An effective hole mass of 1.079 mₑ, to within 0.020 mₑ, is sought among 11 crystals that contain beryllium. One candidate at a time is calculated with TASK in GPAW 26.7.0. The geometries used here had been relaxed with PBEsol.

The table below lists the candidates together with their band gap, as obtained in earlier calculations.

\begin{tabular}{lrr}
\hline
candidate & structure & band gap (eV) \\
\hline
BeO & wurtzite & 9.9 \\
Be2Cd2TeSe3 & P3m1 & 2.5 \\
BeCd2SeS2 & Imm2 & 3.1 \\
BeSe & zinc blende & 3.9 \\
ZnBeCdTe3 & P3m1 & 2.5 \\
Be2GaCuS4 & I-42m & 2.8 \\
Zn2Be3CdTe3Se3 & P31m & 2.7 \\
BeTe & zinc blende & 3.0 \\
BeHg2Te2S & Imm2 & 0.6 \\
ZnBe3Cd2Te3Se3 & P31m & 2.6 \\
ZnBeGaCuS4 & I-4 & 3.1 \\
\hline
\end{tabular}

Among crystals that contain beryllium, those with a larger band gap have mostly been found to have a larger effective hole mass as well. The choice is guided accordingly.

1. The first candidate is ZnBeGaCuS4, and its effective hole mass comes out as 0.702 mₑ.
2. As the value lies below the target, BeSe is selected, having a larger band gap of 3.9 eV. It gives 0.380 mₑ.
3. Contrary to the rule of thumb, the result for BeSe moved away from the target. The band gap is therefore not a sufficient guide, and the search is continued. Since the result is too low, a larger band gap is required. The candidate BeO (9.9 eV) gives 1.076 mₑ.

The target, 1.079 mₑ, is met by this crystal, which is therefore the one sought.